## Target volume per atom for SnO (P4/nmm) and the biaxial strain in the (001) plane that gets there

This search looks for the biaxial strain in the (001) plane giving SnO (P4/nmm) a volume per atom of 17.93 Å³, with a tolerance of 0.04 Å³. Each run is a revPBE+D3(BJ) calculation in CP2K. For reference, the available settings are -1.6, -0.8, 0, +0.8 and +1.6 %, and no others.

First run at 0 %: 17.55 Å³. +0.8 % was chosen next because stretching a crystal usually gives it more volume and the last value was too low. It comes out at 17.74 Å³. On a straight line through the last two results, the target would lie at about +1.60 %. The nearest setting to hand is +1.6 %. It gives 17.92 Å³. This meets the target of 17.93 Å³ to within the tolerance, and the search ends.